This section finds the thickness of a film with (100) faces that gives GaAlP2 (P-4m2) a band gap of 1.008 eV. The tolerance is 0.010 eV. PBE calculations in Quantum ESPRESSO 7.5 are used. Runs are possible only at 5.8, 9.7, 13.6 and 17.5 Å.

At 17.5 Å, the first run gives 1.136 eV.

The first run used a setting at one end of the range. Its result was too high. Only settings on one side remain, so the next run uses 9.7 Å. It gives 1.014 eV. This value is within the tolerance of the target. The search took two runs in total.